The task is to identify which of 10 crystals of space group Immm has a density of states near the Fermi level of 0.54 states/eV per atom, within 0.04 states/eV per atom. The density of states near the Fermi level is calculated for one candidate at a time with r2SCAN in VASP. Prior to these calculations, all structures were relaxed with PBE. For all candidates, the mean atomic mass is available in advance, as given in the following table.

```
candidate  mean atomic mass (u)
Sr2CuO3                    47.8
Ni2Ru3                     84.1
Cu4Pt                      89.9
Hf2TiN3                    74.5
GaSbTe3                   114.9
Fe2MoB4                    35.8
Ta2NbC3                    81.8
Zr2NbCN2                   52.6
Co3Ir2                    112.2
Pt2Os                     193.5
```

The selection relies on a trend seen in earlier results for crystals of space group Immm: those with a higher mean atomic mass mostly have a higher density of states near the Fermi level.

A first calculation, for Sr2CuO3, gives 0.12 states/eV per atom. The result lies below the target, so Cu4Pt is taken next because of its higher mean atomic mass of 89.9 u. It gives 0.34 states/eV per atom. The linear estimate based on the last two results corresponds to a mean atomic mass of approximately 128.2 u. The next candidate is therefore GaSbTe3, with 114.9 u, which gives 0.35 states/eV per atom. To raise the result, the next crystal has a higher mean atomic mass: Pt2Os, at 193.5 u. Its calculation gives 1.30 states/eV per atom. Outcome: the target of 0.54 states/eV per atom was not reached. Taken together with the guiding rule, the results so far place the wanted mean atomic mass between 114.9 u and 193.5 u. No candidate not yet tried has a value in that interval, and the search has accordingly been stopped. The closest value obtained was 0.35 states/eV per atom, for GaSbTe3.